### The effective hole mass of Ge8Se7S (Pm) as a function of the biaxial strain in the (001) plane

Calculations with CP2K, using PBE, are employed to determine the biaxial strain in the (001) plane at which the effective hole mass of Ge8Se7S (Pm) equals 0.364 mₑ to within 0.006 mₑ. Structural relaxation had been carried out in advance with rev-vdW-DF2. Calculations are, however, available only at -1.5, 0, +1.5 and +3 %, so the answer must be drawn from these settings alone.

At 0 %, the calculation yields 0.393 mₑ.
To learn how the value responds, a second calculation is carried out at −1.5 %, the first having come out too high. It yields 0.365 mₑ.
As this is within the tolerance of the target, the search is complete, having required two runs in all.